### Searching films that contain nickel for one with the wanted surface energy

I went looking among 8 films that contain nickel for one with a surface energy of 2.1 J/m² (tolerance 0.1 J/m²), running SIESTA with PW91 on one candidate after another. Here is the mean nearest-neighbour distance for each candidate, taken from earlier calculations:

| candidate | crystal structure | film | mean nearest-neighbour distance (Å) |
|---|---|---|---|
| NiW(110) | P4/mmm | 11.3 Å | 2.5798 |
| Ni3Mo(100) | Pmmn | 6.4 Å | 2.4917 |
| Co2NiIr(110) | Pmmm | 6.3 Å | 2.4876 |
| Al3Ni2(0001) | P-3m1 | 4.9 Å | 2.4714 |
| Li2NiAuO4(100) | I-4m2 | 10.8 Å | 1.9945 |
| Ni2CuIr(110) | Pmmm | 8.4 Å | 2.5386 |
| NiSi(001) | P2_13 | 6.7 Å | 2.3319 |
| ZrNi(001) | Cmcm | 6.1 Å | 2.5766 |

Earlier results for films that contain nickel show that those with a larger mean nearest-neighbour distance mostly have a higher surface energy, so I used that to guide my choice.

1. The first crystal I calculated was Al3Ni2(0001), which gave 1.7 J/m².
2. That was too low. I tried ZrNi(001) next, with a mean nearest-neighbour distance of 2.5766 Å, which is larger, and found 2.1 J/m².

That makes this the crystal I was after, matching 2.1 J/m² closely enough.